At which thickness of a film with (010) faces does the surface energy of GeO2 (Pbcn) reach 1.288 J/m², within 0.001 J/m²? Calculations with PBE in GPAW 26.7.0 are used to find out. Runs can be done only at 5.4, 8.1, 10.8 and 13.5 Å, and at no other settings.

The first run, at 8.1 Å, gives 1.276 J/m². Since the result is below the target and one run cannot show the way, the next run is at 5.4 Å. It comes out at 1.080 J/m². That moved away from the target. Turning to the other side, the run at 10.8 Å gives 1.288 J/m². That falls within tolerance, which finishes the search in three runs.